We're looking among 11 crystals that contain strontium for one with a volume per atom of 13.1 Å³, to within 0.4 Å³. We work through them one by one, using PBEsol in the unnamed plane-wave code.

We already have the mean atomic mass for every candidate, listed below.

\begin{tabular}{lr}
\hline
candidate & mean atomic mass (u) \\
\hline
Sr3Bi2O8 (R-3m) & 62.22 \\
Sr2MgZnF8 (P4/mmm) & 34.74 \\
Sr3SnO (Pm-3m) & 79.51 \\
Sr2NbBiO6 (Amm2) & 57.31 \\
SrCaRu2O6 (P4/mmm) & 42.58 \\
SrCoGe2O6 (C2/c) & 38.78 \\
SrAuSi3 (I4mm) & 73.77 \\
Sr2TiCrO6 (P4/mmm) & 37.11 \\
SrNb2PbO6 (Fm-3m) & 57.66 \\
SrMnOsO4 (I4mm) & 56.68 \\
Sr2MgTeO6 (Fm-3m) & 42.31 \\
\hline
\end{tabular}

In crystals that contain strontium, the trend from earlier results is that the volume per atom is mostly larger where the mean atomic mass is higher. We'll let that guide the choice. Our first calculation is for Sr2NbBiO6, and it gives 22.9 Å³. Since the result is above the target, we pick Sr2MgZnF8 with its lower mean atomic mass of 34.74 u. That gives 13.0 Å³. So this is the crystal we were looking for.